Screening of crystals of space group R3m for a given density

Objective: a density of 5.2 g/cm³ ± 0.2 g/cm³ among 9 crystals of space group R3m. Method: PET-MAD-S 1.6 in UPET, one candidate per run.

For guidance, the mean atomic mass of each candidate is known and tabulated here.

```
candidate	mean atomic mass (u)
CdSnTeSe	109
Hf2TaNbV8	87
ZnS	49
Al3B4N7	16
Cs3RbLi2In2I12	113
AlGa2InP4	51
Zn3Be2SeS4	42
Al2SbAs	63
Hf4TiC2N3	83
```

Guiding rule, from earlier results for crystals of space group R3m: the mean atomic mass and the density mostly rise together, so a higher mean atomic mass points to a higher density.

The search begins with Hf4TiC2N3, for which the result is 11.9 g/cm³.

The value exceeds the target. Next is Al3B4N7, which has a lower mean atomic mass (16 u). Result: 3.4 g/cm³.

Since the result is below target, Zn3Be2SeS4 is chosen for its higher mean atomic mass of 42 u. It gives 3.9 g/cm³.

The result is too low. Al2SbAs, with a higher mean atomic mass (63 u), follows and gives 4.0 g/cm³.

Search stopped. Judging by the results and the rule that guided the search, the mean atomic mass of the wanted crystal should lie between 63 u and 83 u. None of the candidates left untried has a mean atomic mass in that range. The closest result came from Al2SbAs, at 4.0 g/cm³. In total, four runs were made.